Among 11 point defects in crystals that contain germanium, I searched for one with a maximum gap near the Fermi level within 0.07 eV of 4.43 eV, calculating the candidates one at a time with PBE in Quantum ESPRESSO. Values of the distance to the site's neighbours from earlier calculations are available for all candidates. They are listed here.

```
candidate  crystal structure                      defect  mean distance to neighbours (Å)
TiPtGe          half-Heusler  Au-doped, cell of 24 atoms                            2.644
SiGeN2O                   Cm   S-doped, cell of 30 atoms                            2.278
HfGeO4                I4_1/a  Sb-doped, cell of 24 atoms                            2.278
SiGe3O8                 P2/m                    8.33% Al                            1.906
MgGeO3                  C2/c                      25% Li                            2.142
Si2GeO6                   C2                    16.7% Al                            1.757
Ge2SiN4               P2_1/m                     12.5% O                            1.931
Si2GeN4                   P1  Sb-doped, cell of 28 atoms                            2.067
Si6GeC5                 P31m  Sn-doped, cell of 36 atoms                            2.201
MgZnGe2O6                 R3                      25% Ga                            2.000
SiGe2                   P3m1  Sb-doped, cell of 24 atoms                            2.641
```

I relied on a trend seen in earlier results for point defects in crystals that contain germanium: where the distance to the site's neighbours is larger, the maximum gap near the Fermi level mostly falls.

1. For the first candidate, Sb-doped HfGeO4, the maximum gap near the Fermi level is 2.03 eV.
2. The result lies below the target, so the next candidate was Si2GeO6 with 16.7% Al, with a smaller distance to the site's neighbours of 1.757 Å. Its result is 4.44 eV.

I therefore take this crystal as the answer to the search, after two runs in total.